## A search among point defects in crystals that contain selenium for a given change in volume per atom

The aim is to identify, among 12 point defects in crystals that contain selenium, one with a change in volume per atom of −1.381 % within 0.100 %. The candidates are calculated one after the other with r2SCAN+D3(BJ) in the unnamed code.

Values of the distance to the site's neighbours are available from earlier calculations for all candidates and are summarised in the following table.

| candidate | crystal structure | defect | mean distance to neighbours (Å) |
|---|---|---|---|
| Mo2Te3Se | P3m1 | As-doped, cell of 24 atoms | 2.529 |
| KNaSe | half-Heusler | As-doped, cell of 24 atoms | 3.184 |
| ZrSe3 | P2_1/m | 16.7% Bi | 3.054 |
| InBi3Se6 | Cm | Ti-doped, cell of 30 atoms | 2.679 |
| Zr2HfTe2Se2S2 | C2 | Ti-doped, cell of 27 atoms | 2.617 |
| GaIn3TeSe3 | P3m1 | S-doped, cell of 32 atoms | 2.518 |
| Bi4Se3 | R-3m | In-doped, cell of 28 atoms | 2.851 |
| SnSe2 | CdI2 type | 11.1% Hf | 2.694 |
| InSe | P6_3/mmc | Si-doped, cell of 32 atoms | 2.426 |
| PtTeSe | P3m1 | 11.1% P | 2.451 |
| HfSn2SeS5 | P3m1 | Te-doped, cell of 36 atoms | 2.839 |
| ZrHf2Se4S2 | Cm | As-doped, cell of 27 atoms | 2.654 |

In earlier results for point defects in crystals that contain selenium, the change in volume per atom mostly rises with the distance to the site's neighbours, a larger distance to the site's neighbours going with a larger change in volume per atom. This trend guides the selection.

For the first candidate, ZrSe3 with 16.7% Bi, the calculation gives 3.698 %. To lower the result, a crystal with a smaller distance to the site's neighbours is required, and PtTeSe with 11.1% P, with 2.451 Å, is selected. It gives −1.365 %. With this, the crystal that was sought has been found.